For Zn3Cd2Se2S3 (R3m), the biaxial strain in the (0001) plane is varied until the density is 4.825 g/cm³ within 0.010 g/cm³. All runs use Stillinger-Weber in LAMMPS. Calculations can be run at -1.6, -0.8, 0, +0.8 and +1.6 % only.

Starting at 0 % gives 4.871 g/cm³. The current value is too high. It is known that stretching a crystal usually lowers its density. The next setting is therefore +1.6 %, giving 4.769 g/cm³. By a straight line through the last two runs, the target lies near +0.72 %. At +0.8 %, the nearest available setting, the result is 4.819 g/cm³. This is within the tolerance. The search is complete after three runs.

Each run described above appears in the following table, in chronological order.

| strain (%) | density (g/cm³) |
|---|---|
| 0 | 4.871 |
| 1.6 | 4.769 |
| 0.8 | 4.819 |